The goal is an effective hole mass of 0.117 mₑ for InI (Cmcm), within 0.004 mₑ. The setting varied is the pressure. Calculations use PBEsol in VASP. The available settings are limited to 0, 1, 2, 3 and 4 GPa.

The first run is at 0 GPa. It gives 0.189 mₑ. The first run used the setting at one end of the range, and its value is too high. Only settings on one side of it remain. The next run uses 2 GPa. It gives 0.134 mₑ. A linear estimate from the last two runs puts the target near 2.6 GPa. The closest setting that can be used is 3 GPa. It gives 0.115 mₑ. The result is close enough to the target. The search finishes after three runs.